**Finding a crystal with a given band gap among crystals that contain zinc**

Target: a band gap of 2.1 eV, within 0.1 eV, from a pool of 11 crystals that contain zinc. Each run covers one candidate, using r2SCAN+D3(BJ) in the unnamed plane-wave code. From earlier calculations, the volume per atom of every candidate is already known:

```
candidate,structure,volume per atom (Å³)
ZnGa2SiO6,I4/m,10.121
Zn6Se5S,R3,21.834
MgZnHgTe3,Imm2,31.927
ZnS,R3m,19.274
ZnCd2Se2S,I-4m2,25.153
TiZn2SnO6,R3,10.768
ZrZnO3,C2/m,13.199
Zn5Te2Se2S,R3m,23.936
Sc2ZnO4,spinel,11.752
Zn3CdSe2S2,R3m,22.183
ZnGeSe3,R-3,22.407
```

The choice is guided by earlier results for crystals that contain zinc: where the volume per atom is larger, the band gap is mostly smaller.

A first run on TiZn2SnO6 yields 3.2 eV.

Too high. Moving to a larger volume per atom, we try ZnS (19.274 Å³) and get 2.8 eV.

Above target, so we choose a larger volume per atom. Zn5Te2Se2S (23.936 Å³) gives 0.9 eV.

The linear estimate from the last two results is a volume per atom of about 20.992 Å³. Zn6Se5S, with 21.834 Å³, is nearest among those left and gives 2.1 eV.

The search is therefore over: this crystal meets 2.1 eV.